## The pressure at which CaO (rock salt) attains a given volume per atom

At what pressure does the volume per atom of CaO (rock salt) come to 12.56 Å³, within 0.05 Å³? This is settled by calculations with rigid-ion Morse in LAMMPS. Calculations are available only at 0, 4, 8 and 12 GPa.

A first calculation at 0 GPa gives 13.61 Å³. The value so far is too high. Since pressure lowers the volume per atom, the next setting is 4 GPa, which gives 13.20 Å³. By a linear estimate from the last two runs, the target lies at about 10.2 GPa. The nearest setting, 12 GPa, yields 12.56 Å³. This is close enough to the target, and three runs suffice.

All runs are collected in the table below, in chronological order.

| pressure (GPa) | volume per atom (Å³) |
|---|---|
| 0 | 13.61 |
| 4 | 13.20 |
| 12 | 12.56 |